Among 13 films with (111) faces, we seek a crystal whose work function equals 3.84 eV to within 0.09 eV. Candidates are calculated one after the other with PBE, using VASP. The following table lists the candidates together with their mean nearest-neighbour distance, taken from earlier calculations.

| candidate | crystal structure | film | mean nearest-neighbour distance (Å) |
|---|---|---|---|
| LiZn(111) | Fd-3m | 10.7 Å | 2.617 |
| Cu2Pt3(111) | – | 12 Å, Cu at the surface | 2.660 |
| Mg2Zn3Cd3(111) | – | 10 Å, Zn at the surface | 2.959 |
| Ag2Sn(111) | – | 8 Å, Ag at the surface | 2.966 |
| Be2B(111) | antifluorite | 7.9 Å | 1.926 |
| Ag(111) | fcc | 9.6 Å | 2.916 |
| Cu2Ru3(111) | – | 11 Å, Cu at the surface | 2.650 |
| Mg2AgAu(111) | – | 7 Å, Mg at the surface | 2.921 |
| Co(111) | fcc | 18.3 Å | 2.458 |
| LaBi3(111) | Cu3Au type | 5.8 Å | 3.395 |
| K(111) | bcc | 12.1 Å | 4.460 |
| Fe3Ni3Pt2(111) | – | 9 Å, Ni at the surface | 2.524 |
| Mo(111) | bcc | 6.3 Å | 2.621 |

Among films with (111) faces, a larger mean nearest-neighbour distance has mostly gone with a smaller work function in earlier results, and the choice is made accordingly. Ag2Sn(111) is calculated first and gives 4.16 eV. Too high a result calls for a larger mean nearest-neighbour distance. The candidate LaBi3(111), at 3.395 Å, gives 3.79 eV. Since this crystal matches the target of 3.84 eV, the search concludes with it.